At which biaxial strain in the (001) plane does the volume per atom of Al7InN8 (P4/mmm) reach 9.072 Å³, within 0.020 Å³? This is answered by calculations with PBEsol in VASP. The setting can take only the values 0, +1, +2 and +3 %, and each run uses one of these.

A first calculation at +3 % gives 9.296 Å³.

Result so far: too high. Physical basis for the next step: stretching a crystal usually gives it more volume. Next setting: +2 %, giving 9.180 Å³.

The last two results, joined by a straight line, meet the target at about +1.1 %. At +1 %, the available setting closest to this, the result is 9.067 Å³.

The run at +1 % gives 9.067 Å³, close enough to 9.072 Å³. The search ends here after three runs.